Identification of a crystal of prescribed band gap among crystals of space group Cm

For 15 crystals of space group Cm, the band gap is computed one by one with SCAN using VASP, until a value of 0.421 eV within 0.100 eV is found. Known values of the mean atomic mass are given for all candidates in the following table.

```
candidate   mean atomic mass (u)
AlInSe3                     75.7
Sc3Al2GaN6                  28.5
AlInO3                      38.0
AlGaInN3                    42.3
Al3Ga2InP6                  43.4
BiAsSe4                    100.0
Si3GeSnPb3                 112.1
Si9Ge                       32.5
Sn4Pb2Se5S                 109.7
TaVCr3N5                    45.8
Al3InN4                     31.5
GaIn5As5N                   86.0
Hg7Te5SeS                  153.8
AlInS3                      47.6
In2AsP                      83.9
```

Earlier results for crystals of space group Cm show that a higher mean atomic mass mostly goes with a smaller band gap. This is used to guide the choice of candidates.

The first candidate is Al3Ga2InP6, and its band gap comes out as 1.815 eV. Too high a value calls for a higher mean atomic mass, and GaIn5As5N, with 86.0 u, is calculated next, yielding 0.000 eV. A straight line through the last two results puts the target at a mean atomic mass of about 76.1 u. Of the remaining candidates, AlInSe3 comes nearest (75.7 u) and gives 1.065 eV. By a straight line through the last two points, the target lies near a mean atomic mass of 81.9 u. In2AsP, with 83.9 u, comes closest and gives 0.442 eV. The crystal looked for is thus identified, its result matching the target of 0.421 eV.